### Adjusting strain along [010] under uniaxial stress to reach a set volume per atom for Co2RuO4 (Imma)

For Co2RuO4 (Imma), the strain along [010] under uniaxial stress that gives a volume per atom of 10.56 Å³, within 0.01 Å³, is sought here with CHGNet 0.3.0 in the chgnet package. Calculations can be carried out only at the following settings: -2, -1, 0, +1 and +2 %.

The first run, at 0 %, gives 10.48 Å³. Because stretching a crystal usually gives it more volume, a value that is too low indicates which side to search next. The choice is +1 %, giving 10.50 Å³. A run further on, at +2 %, follows because the last step went the right way but stopped short. It gives 10.55 Å³. This is within the tolerance of the target, and the search ends.